At which pressure does In2Au (antifluorite) have a lattice parameter a of 6.4223 Å, within 0.0090 Å? To find out, we run PBEsol calculations in the unnamed plane-wave code at several settings. Calculations are available only at 0, 2, 4 and 8 GPa, so the answer has to be chosen from among these settings.

The search opens with a run at 0 GPa, which gives 6.5338 Å. We know that pressure usually shortens the lattice parameters. With the value so far too high, this tells us to continue with 2 GPa, and that run yields 6.4762 Å.

Drawing a straight line through the last two results, we expect the target near 3.9 GPa. We therefore run at 4 GPa, the closest available setting, and obtain 6.4273 Å. That is close enough to the target, and the search is complete after three runs.